## Biaxial strain in the (001) plane needed for a target mean nearest-neighbour distance of In3Sb2P (I-4m2)

The question is at which biaxial strain in the (001) plane the mean nearest-neighbour distance of In3Sb2P (I-4m2) comes to 2.763 Å, within 0.001 Å. The runs use PBE in VASP. The choice of setting is limited to 0, +0.5, +1 and +1.5 %.

The first run, at 0 %, gives 2.748 Å. The value is too low. We know that stretching a crystal usually moves its atoms apart. So we move to +0.5 %. The result is 2.753 Å. A linear estimate from the last two runs gives about +1.50 %. The run is made at +1.5 %, the nearest setting. Result: 2.763 Å. This matches 2.763 Å within the tolerance. The search stops after three runs.

All runs described above are given below, in order.

| strain (%) | mean nearest-neighbour distance (Å) |
|---|---|
| 0 | 2.748 |
| 0.5 | 2.753 |
| 1.5 | 2.763 |